# Finding the biaxial strain in the (001) plane that gives ZrS3 (P2_1/m) a target volume per atom

This search looks for the biaxial strain in the (001) plane at which ZrS3 (P2_1/m) reaches a volume per atom of 20.506 Å³, within 0.060 Å³. I ran the calculations with r2SCAN+D3(BJ) in VASP. I can only run calculations at the following settings: -2, -1, 0, +1 and +2 %.

I began with a run at 0 %, which gave 20.773 Å³.
So far the result is too high. It is known that stretching a crystal usually gives it more volume. On that basis I continued with −2 %, which gave 20.184 Å³.
From a straight line through the last two runs I expected the target near −0.9 %. The run at −1 %, the nearest setting, gave 20.482 Å³.
The result lies within the tolerance of the target, so no further runs are needed.

For reference, I collect every run from this section below, in the order they were carried out.

\begin{tabular}{lr}
\hline
strain (\%) & volume per atom (Å³) \\
\hline
0 & 20.773 \\
-2 & 20.184 \\
-1 & 20.482 \\
\hline
\end{tabular}